My question here is simple: what biaxial strain in the (100) plane brings the volume per atom of MgWS4 (P2/c) to 20.1 Å³, give or take 0.1 Å³? To find out, I ran HSE06 calculations in the unnamed code. I could only run the calculations at -4.5, -3, -1.5 and 0 %, so the answer has to come from those settings.

I began with 0 %, which gives 20.4 Å³.

So far the value was too high. It is well established that stretching a crystal usually gives it more volume, so the next setting to try was -1.5 %, and it gave 20.1 Å³.

This is within the tolerance, so the search is over.